# Locating a crystal of a given minimum direct gap among crystals that contain cadmium

Among 13 crystals that contain cadmium, we look for a minimum direct gap of 1.23 eV, within 0.03 eV, and run r2SCAN+D3(BJ) in the unnamed plane-wave code on one candidate at a time. A relaxation with r2SCAN precedes these calculations and fixes the structures.

The table lists the mean atomic mass of each candidate, which is already known.

| candidate | structure | mean atomic mass (u) |
|---|---|---|
| Cd3SeS2 | Imm2 | 80 |
| Mg4CdTe4Se | R-3m | 80 |
| ZnCdSeS | R3m | 72 |
| MgCd4Te4S | Cm | 102 |
| Y2CdS4 | spinel | 60 |
| Zn2CdSe2S | P3m1 | 72 |
| Mg2Zn3CdO6 | Cm | 38 |
| MgZn2Cd2Te5 | R3m | 102 |
| ZnCdTe2 | P3m1 | 108 |
| CdSnO3 | R-3 | 56 |
| Zn2Cd3Se2S3 | R3m | 72 |
| Al2Cd3SnO8 | Cm | 46 |
| HfCdO3 | R-3 | 68 |

Among crystals that contain cadmium, a higher mean atomic mass mostly goes with a smaller minimum direct gap, according to earlier results. The search uses this to pick the next candidate.

The search starts with Mg2Zn3CdO6 and yields 1.62 eV. Too high. The next candidate, Al2Cd3SnO8, has a higher mean atomic mass (46 u) and yields 1.52 eV. A linear estimate from the last two results suggests a mean atomic mass of about 69 u. Among those left, HfCdO3 is nearest, at 68 u. Its result is 3.72 eV. The result for HfCdO3 moves away from the target, against the rule of thumb, so the mean atomic mass is not all that counts. The search goes on. Since the value lies above the target, we choose a higher mean atomic mass and calculate MgCd4Te4S (102 u), which gives 1.35 eV. Since the value lies above the target, we choose a higher mean atomic mass and calculate ZnCdTe2 (108 u), which gives 1.23 eV. The search therefore ends with this crystal after five runs.